Which of the crystals of four elements has the minimum direct gap we need

I looked for one of 10 crystals of four elements with a minimum direct gap of 2.459 eV within 0.100 eV, calculating the candidates one by one with HSE06@PBE in GPAW. These calculations start from structures relaxed earlier with r2SCAN. We already have the mean atomic mass for all of them, as listed here.

| candidate | mean atomic mass (u) |
|---|---|
| Si5Ge2PbC4 (R3) | 45 |
| SnPbI2F2 (P4mm) | 103 |
| MgZnHgTe3 (Cm) | 112 |
| LaZrNO2 (Pmma) | 55 |
| Hf2WMoO10 (Pm) | 57 |
| Al3Ga3As2P4 (Pmm2) | 47 |
| Pb6TeSe3S2 (P2) | 139 |
| Mg2SiSnN4 (C2) | 31 |
| Ge2SnS2O4 (P1) | 44 |
| La2YAlO6 (P4/mmm) | 49 |

Within crystals of four elements, earlier results point to a smaller minimum direct gap for those with a higher mean atomic mass in most cases, so I used that as a guide.

The first candidate was Hf2WMoO10, with a minimum direct gap of 2.819 eV. With the result too high, I turned to SnPbI2F2, which has a higher mean atomic mass (103 u), and obtained 2.538 eV. This crystal fits the target, so no further candidates needed checking.